For Si4SnC5 (P3m1), the biaxial strain in the (0001) plane is sought at which the volume per atom equals 11.85 Å³ within a tolerance of 0.03 Å³. The volume per atom is calculated with GFN1-xTB using tblite 0.8.0. Calculations are available only at -0.75, 0, +0.75 and +1.5 %.

The first run, at 0 %, gives 11.66 Å³.

So far the result is too low. It is known that stretching a crystal usually gives it more volume. The search therefore moves to +1.5 %, and the result there is 11.94 Å³.

A linear estimate from the last two runs places the target at about +1.02 %. The run is made at +0.75 %, the nearest available setting, and gives 11.80 Å³.

No available setting meets the target. The results for the adjacent settings +0.75 % and +1.5 % bracket 11.85 Å³, yet both fall outside the tolerance. The nearest result is that of +0.75 %, namely 11.80 Å³, and a straight line between the two results reaches the target at roughly +1.02 %.